The task is to find, among 11 crystals of space group Fm-3m that contain oxygen, one with a formation energy of -3.1063 eV/atom within 0.0600 eV/atom. The formation energy is calculated with PBE in VASP 6.6.1, candidate by candidate.

For each candidate, the mean nearest-neighbour distance from earlier calculations is listed below.

| candidate | mean nearest-neighbour distance (Å) |
|---|---|
| SrPb2TeO6 | 2.20 |
| BaSrNb2O6 | 2.22 |
| TaRuPb2O6 | 2.17 |
| BaCaZr2O6 | 2.27 |
| Ba2TaAlO6 | 2.17 |
| ScTaGe2O6 | 2.16 |
| Sr2MnFeO6 | 2.09 |
| Ce2ZrZnO6 | 2.19 |
| K2TaNbO6 | 2.18 |
| MgPb2TeO6 | 2.14 |
| NaLaZr2O6 | 2.24 |

Earlier results show that for crystals of space group Fm-3m that contain oxygen the mean nearest-neighbour distance and the formation energy mostly move in opposite directions: a larger mean nearest-neighbour distance, a lower formation energy. The choice follows this rule.

Starting with K2TaNbO6, we obtain a formation energy of -2.6111 eV/atom.

The result is above the target, so the next candidate has a larger mean nearest-neighbour distance. SrPb2TeO6, at 2.20 Å, gives -1.4402 eV/atom.

The result for SrPb2TeO6 moved away from the target, against the rule of thumb, so mean nearest-neighbour distance is not all that counts. The search continues. Since the value is too high, we pick BaCaZr2O6, whose mean nearest-neighbour distance is larger at 2.27 Å. The result is -3.2294 eV/atom.

Too low. We move to a smaller mean nearest-neighbour distance and take NaLaZr2O6 (2.24 Å), which gives -3.0828 eV/atom.

That matches the target of -3.1063 eV/atom, so this crystal is the one sought. The search ends after four runs.